The share of Cl replaced by H at which NaCl (rock salt) reaches a given transverse speed of sound

This part of the data set asks at which share of Cl replaced by H the transverse speed of sound of NaCl (rock salt) reaches 3.46 km/s, within 0.08 km/s. The answer comes from calculations with PBE in Quantum ESPRESSO. The settings covered by the runs are 0, 25, 75 and 100 %. No other settings can be checked with this data.

At 100 %, the first calculation gives 3.70 km/s.

The first run used a setting at one end of the available range, and its value came out too high. Only settings on one side of it remain, so the next run uses 75 %. It gives 3.29 km/s. The search ends without a match. Of the available settings, 75 % and 100 % are neighbours, and their results fall on either side of 3.46 km/s. Neither lies within the tolerance. The nearer one is 75 %, at 3.29 km/s. Interpolating linearly between them gives about 85 % for the target.